The task is to find the thickness of a film with (110) faces at which HgTe (zinc blende) has a minimum direct gap of 1.395 eV, to within 0.030 eV, using calculations with HSEsol in VASP. All calculations start from structures that were relaxed with PBEsol in a previous step. The set of possible settings is fixed: runs can be made at 6.9, 9.2, 11.5 and 13.8 Å, but not at any other value.

We begin with a run at 11.5 Å, which gives 0.955 eV. This is too low, and from a single run we cannot tell which way to go, so we make a second run at 9.2 Å. It gives 1.213 eV.

We are closer now, but not yet there, so we continue in the same direction to 6.9 Å and obtain 1.377 eV. This lies within the tolerance of the target, so the search ends here.

Taken together, the calculations above make up the following list of runs, given in chronological order.

| thickness (Å) | minimum direct gap (eV) |
|---|---|
| 11.5 | 0.955 |
| 9.2 | 1.213 |
| 6.9 | 1.377 |